At which strain along [010] under uniaxial stress does LaYTa2O8 (P2) reach a volume per atom of 13.18 Å³, within 0.01 Å³? This is answered with PET-OMAD-S calculations in UPET 0.3.1. Only the settings -0.5, 0, +0.5 and +1 % are available for calculation.

A first calculation at 0 % gives 13.13 Å³. The search has so far given a value that is too low. We used the fact that stretching a crystal usually gives it more volume to choose the next setting. That setting is +1 %. The result is 13.22 Å³. A linear estimate from the last two runs places the target near +0.56 %. The run at +0.5 %, the nearest available setting, gives 13.18 Å³. The target is met within the tolerance. The search ends with this run.

The table below lists all runs described above in the order in which they were made.

| strain (%) | volume per atom (Å³) |
|---|---|
| 0 | 13.13 |
| 1 | 13.22 |
| 0.5 | 13.18 |